Finding the pressure that gives Si3GeSn2C4 (R3m) a chosen lattice parameter a

At which pressure does the lattice parameter a of Si3GeSn2C4 (R3m) reach 3.163 Å, within 0.002 Å? Calculations with rev-vdW-DF2 in VASP answer this. Calculations are available only at 0, 1.5, 3, 4.5 and 6 GPa.

The first run, at 0 GPa, gives 3.186 Å. The result so far was too high. Since pressure usually shortens the lattice parameters, the next run used 3 GPa. It gave 3.163 Å. This is close enough to the target. The search took two runs in all.